Search over biaxial strain in its plane for a target maximum zone-centre phonon frequency without LO shift of ZrS2 (single layer)

Target: a maximum zone-centre phonon frequency without LO shift of 319 cm⁻¹ (within 1 cm⁻¹) for ZrS2 (single layer). The biaxial strain in its plane is varied and each setting is calculated with PBE in Quantum ESPRESSO 7.5. The entries for this crystal cover -1, 0, +1 and +2 % and no other settings.

At 0 %, the starting point, the result is 333 cm⁻¹. The value lies above the target, and a probe at +2 % follows to find the direction. It returns 318 cm⁻¹.

With this run the target of 319 cm⁻¹ is reached within the tolerance, after two runs in all. Interpolating between runs gives about +1.87 % for exactly 319 cm⁻¹.